## Finding the share of In replaced by Al that brings In6SbAs4P (Cm) to a chosen transverse speed of sound

To find where the transverse speed of sound of In6SbAs4P (Cm) comes to 1.842 km/s, within 0.070 km/s, we vary the share of In replaced by Al and calculate each setting with SevenNet-0 in SevenNet. We can compute the crystal only at 0, 33.3, 50, 83.3 and 100 %.

Starting at 50 %, we get 2.219 km/s.

We are above the target but cannot yet tell which way to move, so the next run uses 33.3 % and returns 2.048 km/s.

A linear estimate from the last two results points to about 13 %. We run the closest setting, 0 %, and get 1.712 km/s.

The target of 1.842 km/s lies between the results for 0 % and 33.3 %, two neighbouring settings, yet neither result falls within the tolerance. The closer one is 0 %, with 1.712 km/s. A straight line between the two results reaches the target at about 13 %.